### Finding the share of Cd replaced by Mg that gives ZnCdO2 (P3m1) the mean nearest-neighbour distance we want

We want the share of Cd replaced by Mg at which the mean nearest-neighbour distance of ZnCdO2 (P3m1) reaches 1.9920 Å, within 0.0030 Å, and we find it with AM05 calculations in VASP 6.6.1. We can only run calculations at 0, 33.3, 66.7 and 100 %, so those are the settings we have to work with.

Our first try is at 33.3 %, and it comes out at 1.9999 Å. That lands above the target. To see which way to go, we run a second time at 0 % and get 2.0226 Å. We move away from the target with that step. So we turn around and try 100 %, which gives 1.9766 Å. We take a linear estimate through the last two runs: about 67 %. The nearest available setting, 66.7 %, gives 1.9859 Å. The results for the neighbouring settings 33.3 % and 66.7 % straddle 1.9920 Å, but neither comes within the tolerance. 66.7 % is the closer of the two and gives 1.9859 Å. Joining the two results with a straight line, we reach 1.9920 Å at about 52 %.